Crystals that contain oxygen: selection by Debye temperature

This section searches 12 crystals that contain oxygen for a crystal with a Debye temperature of 772.82 K, allowing a deviation of 20.00 K. Calculations with MACE-MPA-0 in MACE 0.3.16 are carried out for one candidate after another.

The mean atomic mass of each candidate is already known and is listed in the table below.

```
candidate	structure	mean atomic mass (u)
BaSrCuO3	C2/m	56
GaIn3Cu4O8	P2/m	50
MgZnCd2SO3	Pm	49
Mg4SiGeO8	F-43m	23
Cs2NaCuO2	C2/m	64
Ca2LiReO6	Fm-3m	37
Cu4SiGeSn2O12	R3	39
Sn2As2O7	P2_1/c	45
ScTaO4	P2/c	48
Al2TeO6	P4_2/mnm	31
YGaCu2O4	P-3m1	44
MgTiZnSnO6	R3	35
```

In earlier results for crystals that contain oxygen, those with a higher mean atomic mass mostly had a lower Debye temperature. The search relies on this trend when choosing candidates.

For the first candidate, Al2TeO6, the calculated Debye temperature is 731.90 K.

The result lies below the target, so the search turns to Mg4SiGeO8, whose mean atomic mass of 23 u is lower. Its calculated value is 784.75 K.

That result is within the tolerance, so this is the crystal that was sought.